We search for the pressure that sets the lattice parameter c of La2ScAlO6 (P4/mmm) to 7.702 Å within 0.004 Å. Each run uses PBEsol in VASP. Calculations are available only at 0, 1.5, 3 and 6 GPa.

The first run, at 0 GPa, gives 7.725 Å. The current result is too high. It is known that pressure usually shortens the lattice parameters. This points to 1.5 GPa, which yields 7.705 Å. The search is complete after two runs, as this result lies within the tolerance.